**Search for a target maximum zone-centre phonon frequency without LO shift among crystals that contain carbon**

We looked for a maximum zone-centre phonon frequency without LO shift of 592.04 cm⁻¹, within 10.00 cm⁻¹, among 12 crystals that contain carbon. One candidate at a time was calculated with PET-OMat-S in UPET 0.3.1. The following table lists the mean atomic mass, which is known for every candidate.

```
candidate,structure,mean atomic mass (u)
Li2YB2C,I4/mmm,22.74
TaNb4C5,R-3m,61.26
AlWC2,P-6m2,58.71
GePb3C2,Pm,119.71
Ta2WMoC4,Amm2,86.22
Ti3SiC4,P-43m,27.47
Ti2Ga6C,Fm-3m,58.45
Zr2NbCN2,P3m1,52.56
MoGeSnC,Pmm2,74.83
HfMoC,P3m1,95.48
TiNbCN,I4_1md,41.70
TiSi2C3,I-4m2,23.34
```

For crystals that contain carbon, earlier results indicate that the maximum zone-centre phonon frequency without LO shift is mostly lower where the mean atomic mass is higher. The choice of candidates follows this trend.

We started with AlWC2, which gave 693.66 cm⁻¹. The last result exceeded the target. We therefore moved to a higher mean atomic mass and calculated MoGeSnC (74.83 u), obtaining 585.69 cm⁻¹. It is therefore the crystal that was looked for. The search required two runs.